The study seeks the share of Si replaced by Ga at which HfTiSi4 (Amm2) has a lattice parameter a of 3.592 Å, within 0.001 Å. We run PET-MAD-S 1.6 in UPET to find it. Runs are available at 0, 5, 12.5 and 25 % and at no other setting.

Our first run uses 5 % and returns 3.599 Å. Since the value exceeds the target and one run gives no direction, we add a run at 12.5 %. It returns 3.609 Å. Since the result moves away from the target, we turn to the other side and run at 0 %, which gives 3.592 Å. This is within the tolerance, so the search ends.

The next table gives each run from the description above in its original order.

| share replaced (%) | a (Å) |
|---|---|
| 5 | 3.599 |
| 12.5 | 3.609 |
| 0 | 3.592 |